Which of 13 crystals of space group P-43m has a density of 4.457 g/cm³, within 0.100 g/cm³, was determined by calculating the density of the candidates one by one with AM05 in VASP 6.6.1. For each candidate, the mean atomic mass is already known and is given in the table below.

```
candidate,mean atomic mass (u)
Zn3CdTe4,102
BeCu3S4,41
GeC7,20
BeCu3Te4,89
Si3Ge4Sn,62
Ga3AlAs4,67
GaSb3N4,61
ScAl3N4,23
Ti4PdPt3Ge4,98
Si4GeC3,28
Cu3AsS4,49
VCu3Se4,70
GaIn3N4,59
```

Earlier results for crystals of space group P-43m show that those with a higher mean atomic mass mostly have a higher density. This trend was used to guide the choice of candidates. The first candidate was GaIn3N4, for which a density of 6.782 g/cm³ was obtained. A crystal with a lower mean atomic mass was required, since the result was too high. For ScAl3N4, with 23 u, the calculation yielded 3.315 g/cm³. According to a linear estimate, the target corresponded to a mean atomic mass of about 35 u. The next candidate was BeCu3S4 (41 u), which gave 4.196 g/cm³. Fitting a straight line to the last two results pointed to a mean atomic mass of about 46 u. Next was Cu3AsS4, with 49 u, the nearest available. Result: 4.552 g/cm³. This crystal is therefore the one that was sought, and the search was ended.